### Finding a crystal with a chosen maximum zone-centre phonon frequency without LO shift among crystals of three elements

Among 12 crystals of three elements, a crystal is sought whose maximum zone-centre phonon frequency without LO shift is 248.53 cm⁻¹, within 20.00 cm⁻¹. Each candidate is calculated in turn with PET-OMAD-S, using UPET 0.3.1.

Known values of the mean atomic mass for the candidates are as follows.

| candidate | mean atomic mass (u) |
|---|---|
| Ti2NiMo (Heusler) | 62.59 |
| NbAlRu2 (Heusler) | 80.51 |
| ZrW2C3 (Immm) | 82.49 |
| MgZnAu6 (P4/mmm) | 158.94 |
| ZrTi6N7 (C2/m) | 34.03 |
| InBSb2 (R3m) | 92.29 |
| Sc5AlN6 (C2/m) | 27.98 |
| Ti3VSi4 (Pm) | 38.36 |
| K2PtCl4 (P4/mmm) | 59.30 |
| Cs4TiSe4 (P-43m) | 99.49 |
| KTlO2 (R-3m) | 68.87 |
| Ga2InP3 (Cc) | 57.86 |

Previous calculations on crystals of three elements show a tendency for the maximum zone-centre phonon frequency without LO shift to be lower when the mean atomic mass is higher, and this informs the selection. First, Ti3VSi4 is calculated, giving 469.52 cm⁻¹. The value lies above the target. The next candidate has a higher mean atomic mass: InBSb2, at 92.29 u, which gives 517.11 cm⁻¹. Against the rule of thumb, InBSb2 lies further from the target. Other factors besides the mean atomic mass evidently play a part, and the search goes on. Since the result is too high, MgZnAu6 is chosen next for its higher mean atomic mass of 158.94 u. The result is 233.00 cm⁻¹. The crystal therefore meets the requirement, and the search stops after three runs.